### Determination of the biaxial strain in the (001) plane giving a set mean nearest-neighbour distance for TaNbAs2 (Imm2)

Question: at which biaxial strain in the (001) plane does the mean nearest-neighbour distance of TaNbAs2 (Imm2) reach 2.622 Å, within 0.001 Å? Answered by calculations with PET-OMat-S in UPET 0.3.1. The admissible settings are -1, -0.5, 0, +0.5 and +1 %, and no others.

At 0 %, the first run gives 2.629 Å. Result so far: too high. Known relation: stretching a crystal usually moves its atoms apart. Next setting accordingly: -1 %. Value: 2.622 Å. This is close enough to the target, and the search ends here after two runs.